Out of 11 crystals of space group R3m that contain germanium, we want one whose elastic constant C13 comes to 44.5 GPa, with a tolerance of 3.0 GPa. The elastic constant C13 is computed with PET-OMAD-S in UPET 0.3.1, one candidate after another. We start from the mean nearest-neighbour distance of each candidate, which earlier calculations provide. The table shows the values.

| candidate | mean nearest-neighbour distance (Å) |
|---|---|
| Si7GeC8 | 1.8912 |
| VGaGeC | 2.0772 |
| Si7Ge | 2.3555 |
| NbGaGeC | 2.1281 |
| Ge9Sn | 2.4710 |
| Si3GeSnC3 | 1.9819 |
| MgGeN2 | 1.8772 |
| Si3Ge3Sn2 | 2.4553 |
| CuGe4Te2Se3 | 2.7331 |
| TaGaGeC | 2.1281 |
| Li2CdGe2Sn | 2.6396 |

Within crystals of space group R3m that contain germanium, earlier results link the two properties. Crystals with a larger mean nearest-neighbour distance mostly have a lower elastic constant C13, and we pick the next candidate with this in mind.

The first candidate is MgGeN2, and its elastic constant C13 comes out as 61.0 GPa. The value is above the target, so we go to a larger mean nearest-neighbour distance. Si3GeSnC3, with 1.9819 Å, gives 81.9 GPa. The result for Si3GeSnC3 breaks the rule of thumb, a reminder that the mean nearest-neighbour distance is not the only factor. The search continues. Since the result is too high, the next candidate should have a larger mean nearest-neighbour distance. We take Si7Ge (2.3555 Å) and get 44.0 GPa. This crystal meets the target of 44.5 GPa within the tolerance, so we stop after three runs.